It was to be found at which biaxial strain in the (110) plane the density of Ta3Ga2 (P4/mbm) comes to 13.369 g/cm³, within 0.030 g/cm³. For this, calculations were run with PET-OMat-S in UPET 0.3.1. Only -2, -1, 0, +1 and +2 % are available as settings for these runs.

At +2 %, the first run gave 13.202 g/cm³.

It is known that stretching a crystal usually lowers its density. With the current value too low, the search was therefore moved to +1 %, where 13.360 g/cm³ was found.

This lies within the tolerance, and the search was stopped after two runs.